The question is at which strain along [100] under uniaxial stress the transverse strain of Cd2Ge2AsP3 (C2) reaches -0.65 %, within 0.06 %. Calculations with SG4 in VASP answer it. The set of accessible settings is limited to -2, -1, +1 and +2 %.

A first run at +1 % gives -0.31 %.

Status: the value is too high. Known relation: a crystal that is stretched in one direction usually shrinks across it. Next setting: +2 %. Result: -0.62 %. The tolerance is met. The search concludes with two runs in total.